**Screening crystals that contain copper for a target Fermi velocity**

In this exercise we look among 9 crystals that contain copper for one with a Fermi velocity of 7.887 ×10⁵ m/s, within 0.200 ×10⁵ m/s. The Fermi velocity is calculated for one candidate at a time with PBE in the unnamed code. For every candidate the mean nearest-neighbour distance is known from earlier calculations, and the table below summarises these values.

\begin{tabular}{lrr}
\hline
candidate & structure & mean nearest-neighbour distance (Å) \\
\hline
InNiCu2 & F-43m & 2.62 \\
GaCuSe2 & P3m1 & 2.42 \\
AlCoCu2 & R-3m & 2.58 \\
NiCuAgSn & F-43m & 2.72 \\
NiCuAgPd & Cm & 2.64 \\
FeCuAuPt & Pmm2 & 2.67 \\
CuAgPd2 & C2/m & 2.71 \\
Cu2SeS & P-6m2 & 2.52 \\
CoCu & WC type & 2.50 \\
\hline
\end{tabular}

The choice of candidates is guided by earlier results for crystals that contain copper, in which a larger mean nearest-neighbour distance mostly comes with a higher Fermi velocity.

We begin the search with FeCuAuPt, obtaining a Fermi velocity of 3.810 ×10⁵ m/s. The result lies below the target. Following the rule of thumb, we pick a crystal whose mean nearest-neighbour distance is larger, namely NiCuAgSn (2.72 Å), and obtain 7.994 ×10⁵ m/s. This crystal is therefore the one we were looking for, and the search ends here.